Search over biaxial strain in the (100) plane for a target density in Cu3Ag3Sn2 (Pm)

At which biaxial strain in the (100) plane does the density of Cu3Ag3Sn2 (Pm) come to 9.64 g/cm³, within 0.01 g/cm³? Calculations with PBEsol in SIESTA 5.4.2 are used to answer this. Runs are possible at -2, -1, 0, +1 and +2 % only, so the answer has to be one of these settings.

The search begins at 0 %, with a result of 9.61 g/cm³.

So far the result is too low, and because stretching a crystal usually lowers its density, the search moves to -2 %. There the calculation gives 9.72 g/cm³.

According to a straight line through the two latest runs, the target should be met near -0.5 %. The nearest setting, -1 %, gives 9.66 g/cm³.

None of the settings meets the tolerance. The results for -1 % and 0 %, which are neighbours, lie on either side of 9.64 g/cm³. Closest is -1 % with 9.66 g/cm³, and linear interpolation between the two places the target near -0.6 %.

In the table below, the runs described so far are listed in the order in which they were carried out.

```json
[
  {"strain (%)": 0, "density (g/cm³)": 9.61},
  {"strain (%)": -2, "density (g/cm³)": 9.72},
  {"strain (%)": -1, "density (g/cm³)": 9.66}
]
```